For W2MoO9 (P4/mmm), the pressure is adjusted until the calculated density lies within 0.01 g/cm³ of 6.11 g/cm³. All runs use PBE in CP2K. Only the settings 0, 2.5, 5, 7.5 and 10 GPa can be computed.

Starting at 10 GPa, the result is 6.32 g/cm³. It is known that pressure raises the density. With the present value too high, the next run uses 7.5 GPa and gives 6.26 g/cm³. The previous step did not go far enough, so the setting is moved on in the same direction, to 5 GPa. This gives 6.20 g/cm³. The last step moved in the right direction but not far enough, so the next run is at 0 GPa, further on. It gives 6.07 g/cm³. From the last two runs a linear estimate gives about 1.5 GPa, so the next run is at 2.5 GPa, the nearest setting to it. It returns 6.13 g/cm³. No available setting meets the tolerance. The target 6.11 g/cm³ lies between the results for 0 GPa and 2.5 GPa, which are neighbouring settings, but neither result is close enough. The closer of the two is 2.5 GPa, with 6.13 g/cm³. Linear interpolation between the two results reaches the target at about 1.7 GPa.